The minimum direct gap of SiO2 (rutile) as a function of biaxial strain in the (001) plane

At which biaxial strain in the (001) plane does the minimum direct gap of SiO2 (rutile) reach 4.87 eV, within 0.04 eV? This is answered by calculations with PBE in Quantum ESPRESSO 7.5. Runs can be carried out at -3, -1.5, 0, +1.5 and +3 %, and at no other setting.

A first calculation at +3 % gives 4.70 eV.

An extreme setting was used first, and the value it produced is below the target. Because no setting lies further out, the search proceeds inward to 0 %, which gives 5.08 eV.

A straight line through the last two runs reaches the target at about +1.7 %. The nearest available setting is +1.5 %, which gives 4.87 eV.

Since this value is within the tolerance, no further run is needed. In total, the search took three runs.

The table below lists all runs described above, in the order in which they were made.

| strain (%) | minimum direct gap (eV) |
|---|---|
| 3 | 4.70 |
| 0 | 5.08 |
| 1.5 | 4.87 |